The target is a maximum zone-centre phonon frequency without LO shift of 341.1 cm⁻¹, within 7.0 cm⁻¹. The candidates are 12 crystals of space group P4/nmm that contain fluorine. They are calculated one after the other with PET-MAD-S 1.6 in UPET. The volume per atom of every candidate has been calculated before. These values appear in the table.

\begin{tabular}{lr}
\hline
candidate & volume per atom (Å³) \\
\hline
BaScGeF & 25.6 \\
CaCdPF & 18.5 \\
SrCdF4 & 14.5 \\
SrCdSbF & 23.7 \\
CaIF & 24.2 \\
BaCdBiF & 27.0 \\
BaSrF4 & 17.9 \\
BaGaGeF & 22.3 \\
LaTeF & 23.8 \\
SrCaF4 & 14.8 \\
CaZnBiF & 21.0 \\
SrMgF4 & 13.0 \\
\hline
\end{tabular}

Earlier work on crystals of space group P4/nmm that contain fluorine links volume per atom to maximum zone-centre phonon frequency without LO shift. A larger volume per atom mostly comes with a lower maximum zone-centre phonon frequency without LO shift. The choice of candidates follows this. SrCdF4 is calculated first and gives 393.2 cm⁻¹. Too high. Next comes BaSrF4, whose volume per atom is larger at 17.9 Å³. Its result is 352.6 cm⁻¹. A linear estimate from the last two results points to a volume per atom of about 18.9 Å³. The closest candidate left is CaCdPF, with 18.5 Å³. Its result is 338.5 cm⁻¹. This is within the tolerance. The search is complete.